**Searching crystals of three elements for a target formation energy**

The task is to find, among 10 crystals of three elements, a crystal whose formation energy is -3.0884 eV/atom within 0.0400 eV/atom. Each candidate is calculated in turn with PBEsol, using VASP.

Earlier calculations give the mean nearest-neighbour distance of each candidate:

```
candidate,mean nearest-neighbour distance (Å)
HfNbAl6 (C2/m),2.7201
TiNiSi (Pnma),2.3753
CdCuO2 (P4/nmm),2.0823
Al5GaAs6 (Pm),2.4576
ZrSiO4 (Cmc2_1),1.6816
CsPbBr3 (I4/mcm),3.1057
TiTa5C6 (C2/m),2.1928
HfTi7N4 (Imm2),2.0596
ScIn2N3 (Immm),2.2718
FeNiPt2 (P4/mmm),2.6317
```

Earlier results for crystals of three elements show that those with a larger mean nearest-neighbour distance mostly have a higher formation energy. This guides the choice of the next candidate. Starting with TiNiSi, the formation energy comes out as -0.9133 eV/atom. Above the target: the next choice is ZrSiO4, with a smaller mean nearest-neighbour distance of 1.6816 Å, giving -3.0649 eV/atom. This crystal is the one sought, and the search ends.